To find which of 12 crystals of space group P4/mmm reaches a mean nearest-neighbour distance of 2.05 Å to within 0.04 Å, candidates were calculated in turn using MACE-MPA-0 as implemented in MACE 0.3.16.

The candidates are listed below together with their known mean atomic masses.

```
candidate,mean atomic mass (u)
Ca2LaNbO6,40.80
MnCdTe2,105.64
SnPbTeSe,133.12
ZrZn4Sb2P2,73.13
ZrTiSn2O6,47.25
SrGe2PbO6,53.61
Y2TiAlO6,34.87
Fe4Co3Pt,74.41
Cd7Pb,124.26
Ba2ZrRuO6,56.29
K2ScTa2O8,47.16
KInSn2O6,48.73
```

Earlier results for crystals of space group P4/mmm show that those with a higher mean atomic mass mostly have a larger mean nearest-neighbour distance, and this trend guided the choice.

1. Starting with Ca2LaNbO6, the calculation gives a mean nearest-neighbour distance of 2.25 Å.
2. As the value is above the target, Y2TiAlO6 is chosen next for its lower mean atomic mass of 34.87 u, and it gives 2.03 Å.

Its result meets the target of 2.05 Å within the tolerance, which identifies it as the crystal sought.